## Finding the strain along [1-100] under uniaxial stress that gives Ti2AlC (P6_3/mmc) the wanted mean nearest-neighbour distance

For Ti2AlC (P6_3/mmc), we search for the strain along [1-100] under uniaxial stress that gives a mean nearest-neighbour distance of 2.299 Å, with a tolerance of 0.001 Å. The calculations use SevenNet-0 in SevenNet 0.13.0. Runs can only be done at the following settings: -3, -2, -1 and 0 %.

The first run, at 0 %, gives 2.306 Å. The result so far is too high. Since stretching a crystal usually moves its atoms apart, the next run uses -2 %, which gives 2.292 Å. From the last two runs, a linear estimate puts the target at roughly -1.0 %. We run at -1 %, as close as we can get, and obtain 2.299 Å. This is within the tolerance of the target, so the search stops here.